# Finding the biaxial strain in the (001) plane that gives HfTiO4 (P2_1) a target density

At which biaxial strain in the (001) plane does HfTiO4 (P2_1) attain a density of 7.723 g/cm³, within 0.009 g/cm³? PET-OMat-S+D3(BJ) calculations in UPET address this. Runs are available at -2.25, -1.5, -0.75 and 0 % and at no intermediate values.

A first calculation at 0 % returns 7.601 g/cm³. Because stretching a crystal usually lowers its density, a result that is too low points to -0.75 % as the next setting. This run gives 7.661 g/cm³. From a straight line through the two latest results, the target lies near -1.53 %. We use -1.5 %, the closest setting, and obtain 7.724 g/cm³. Since this matches the target of 7.723 g/cm³ within the tolerance, no further runs are needed.